We looked for the share of Mo replaced by Ru at which the volume per atom of WMo (Amm2) comes to 14.6 Å³, give or take 0.1 Å³. All runs were done with PBEsol in GPAW. The available runs cover 0, 33.3, 66.7 and 100 %, and nothing in between or beyond.

At 0 %, the first result is 15.5 Å³. An extreme setting was tried first. The value there is too high. Only one direction is left open. Setting 66.7 % is run next. It yields 15.0 Å³. The direction was right, the distance not yet. The next run, at 100 %, gives 14.6 Å³. It is within the tolerance, so the search is done after three runs.